Finding the pressure at which Si (I4_132) reaches a wanted shortest interatomic distance

I want the pressure at which Si (I4_132) has a shortest interatomic distance of 2.197 Å, to within 0.007 Å. To find it, I run PBEsol calculations in the unnamed code. I can only carry out calculations at -2, -1, 0, 0.3, 0.7, 1.5, 3, 5, 7.5 and 10 GPa and at no other setting.

Starting at 0 GPa, I get 2.261 Å.
With the value too high, I use the fact that pressure usually brings the atoms closer together and pick 1.5 GPa next. This gives 2.238 Å.
A linear estimate from the last two runs puts the target at about 4.17 GPa. I use the nearest setting, 5 GPa, and obtain 2.196 Å.
This is within the tolerance, so the search ends here after three runs.